Biaxial strain in the (010) plane as a control parameter for the density of AlGa2As2P (Imm2)

For AlGa2As2P (Imm2), the biaxial strain in the (010) plane required to bring the density to 4.24 g/cm³, within 0.01 g/cm³, was established by a series of SevenNet-0 calculations with SevenNet 0.13.0. Only the settings -3, -2, -1 and 0 % could be sampled in the calculations.

At −1 %, a value of 4.29 g/cm³ was obtained.

The value obtained so far was too high. Since stretching a crystal usually lowers its density, the search moved to 0 %, which gave 4.24 g/cm³. With this value, the target is reproduced within the tolerance, and the search was terminated.